**Screening films with (010) faces by ionisation energy**

Among 13 films with (010) faces, which one reaches an ionisation energy of 6.5 eV, to within 0.1 eV? Candidates are calculated one by one with PBE in VASP. Earlier calculations provide the band gap for all candidates, listed here.

```
candidate,crystal structure,film,band gap (eV)
Li2AlGaO4(010),C2/m,7.2 Å,2.6
Ga5SbAs4(010),Cm,8.3 Å,1.0
Al2GaP3(010),Cc,17.5 Å,1.2
Ge2TeS(010),Cm,6.0 Å,0.8
Bi2Sb2Te5Se(010),Cm,6.4 Å,0.5
TiZnO3(010),Pna2_1,5.1 Å,2.9
TiSnPb2O6(010),Amm2,4.0 Å,1.5
Zn5Te2SeS2(010),Imm2,4.1 Å,1.7
Ge5Te4S(010),Cm,8.3 Å,0.8
ZnBe3O4(010),Amm2,6.8 Å,0.5
Sc4AlInN6(010),Cmmm,20.2 Å,0.4
ZnCd3Te2Se2(010),Cm,6.6 Å,1.5
Cd3HgSe2S2(010),Cm,6.5 Å,1.6
```

Earlier results for films with (010) faces show that those with a larger band gap mostly have a higher ionisation energy. This guides the choice of the next candidate. Starting with Al2GaP3(010), the ionisation energy is 5.6 eV. Since the value is too low, a larger band gap is needed. Li2AlGaO4(010) has 2.6 eV and gives 5.8 eV. The value falls short, so I move to TiZnO3(010), where the band gap is larger (2.9 eV). It gives 6.5 eV. So this is the crystal that fits the target of 6.5 eV. The search ends after three runs.